We seek a crystal with a mean nearest-neighbour distance of 2.25 Å, within 0.01 Å, among 9 crystals of space group Immm. Each candidate is calculated in turn with SevenNet-l3i5, using SevenNet. The mean atomic mass is already known for every candidate. The table below lists it.

\begin{tabular}{lr}
\hline
candidate & mean atomic mass (u) \\
\hline
Ta2NbV2C5 & 62 \\
RuGe3O8 & 37 \\
NiMo2B2 & 54 \\
TaNb2C3 & 67 \\
SiGeSn2O8 & 39 \\
Sr2CuO3 & 48 \\
Ca2CuO3 & 32 \\
SiSnPb2O8 & 57 \\
Ba2CuO3 & 64 \\
\hline
\end{tabular}

In crystals of space group Immm, the mean nearest-neighbour distance has mostly increased with the mean atomic mass in earlier results. The search relies on this tendency when choosing candidates.

For the first candidate, Ca2CuO3, the mean nearest-neighbour distance is 2.06 Å. The result is below the target. Moving to a higher mean atomic mass leads to NiMo2B2, whose mean atomic mass is 54 u. The calculation gives 2.09 Å. The target lies above this value. The next crystal should have a higher mean atomic mass, and TaNb2C3, at 67 u, is chosen. Its result is 2.24 Å. This crystal meets the target of 2.25 Å within the tolerance. Three runs were needed in total.